Screening crystals that contain copper for a target formation energy

This entry searches 9 crystals that contain copper for a formation energy of −0.163 eV/atom within 0.030 eV/atom, calculating one candidate at a time by SG4 in VASP.

The mean nearest-neighbour distance of each candidate is known from earlier calculations and is listed below.

<table>
<tr><th>candidate</th><th>mean nearest-neighbour distance (Å)</th></tr>
<tr><td>AlCuSe2 (Pmn2_1)</td><td>2.3510</td></tr>
<tr><td>CuAgSi4P6 (Cm)</td><td>2.2386</td></tr>
<tr><td>Al7Cu (Cmmm)</td><td>2.7497</td></tr>
<tr><td>ZnCu2GeTe4 (Ama2)</td><td>2.5510</td></tr>
<tr><td>Cu2SnTe3 (Imm2)</td><td>2.5808</td></tr>
<tr><td>AlCuTe2 (Pmn2_1)</td><td>2.5428</td></tr>
<tr><td>ScCuSe2 (I-42d)</td><td>2.4462</td></tr>
<tr><td>CuAgSi4As6 (Cm)</td><td>2.3518</td></tr>
<tr><td>AlCuS2 (Pmn2_1)</td><td>2.2159</td></tr>
</table>

Among crystals that contain copper, a larger mean nearest-neighbour distance has mostly gone with a higher formation energy in earlier results. I let this guide which candidate to try.

1. For ScCuSe2, the first candidate, the result is −0.893 eV/atom.
2. To bring the value up I take Al7Cu, whose mean nearest-neighbour distance of 2.7497 Å is larger. It yields −0.017 eV/atom.
3. The value exceeds the target. Next comes ZnCu2GeTe4, with a smaller mean nearest-neighbour distance of 2.5510 Å, and it gives −0.107 eV/atom.
4. To bring the value down I take AlCuTe2, whose mean nearest-neighbour distance of 2.5428 Å is smaller. It yields −0.182 eV/atom.

This crystal meets the target of −0.163 eV/atom, so the search ends here.